## Finding the biaxial strain in the (0001) plane at which MnTe (NiAs type) has the desired maximum atomic spin moment

The aim is to find the biaxial strain in the (0001) plane at which the maximum atomic spin moment of MnTe (NiAs type) comes to 3.20 μB, within 0.01 μB. Calculations with r2SCAN in GPAW are used for this. Structural relaxation had been carried out earlier with LDA, not with the method of these calculations. Runs may be made at -1.2, 0, +1.2 and +2.4 %. No other settings are possible.

The first run, at 0 %, gives 3.15 μB. Too low. With one run only, the direction is unclear, and a second run at +2.4 % is made. It yields 3.25 μB. Drawing a straight line through the last two results places the target at about +1.2 %. The run is made at +1.2 %, the nearest setting, and gives 3.20 μB. The target is 3.20 μB, and this result falls within the tolerance. The search ends after three runs.